We require a crystal, from 10 films that contain gallium, whose electron affinity is 4.0 eV (tolerance 0.1 eV). Each candidate is calculated in turn with GPAW at the PBEsol level. Relaxed structures from PBE served as the starting point for these calculations. Earlier calculations give the following values of band gap for the candidates.

```
candidate         crystal structure    film  band gap (eV)
GaIn2As3(100)                  Imm2   6.4 Å          0.485
GaInAs2(11-20)                 P3m1  10.5 Å          0.803
GaInBiAs(11-20)                 R3m   8.9 Å          0.554
AlGa3AsP3(010)                   Cm   9.8 Å          0.955
AlGaAsN(11-20)                 P3m1   7.2 Å          0.465
GaAl3N4(11-20)                 P3m1   4.7 Å          1.757
Al3Ga2As3P2(100)               Imm2   6.0 Å          0.332
AlGa2InP4(010)                   Cm   9.9 Å          1.471
Ga6AsP5(100)                     C2  17.6 Å          0.981
GaIn4As5(100)                  Imm2   6.5 Å          0.517
```

In films that contain gallium, earlier calculations show the electron affinity tending to be smaller when the band gap is larger. Candidates are chosen with this in mind.

The first candidate is GaInAs2(11-20), with an electron affinity of 4.2 eV.

Being too high, this points towards a larger band gap. The candidate Ga6AsP5(100), with a band gap of 0.981 eV, gives 4.3 eV.

Contrary to the rule of thumb, Ga6AsP5(100) took the value further from the target, which shows that more than the band gap is involved. Being too high, this points towards a larger band gap. The candidate AlGa2InP4(010), with a band gap of 1.471 eV, gives 4.0 eV.

That identifies the crystal sought. The search is complete after three runs.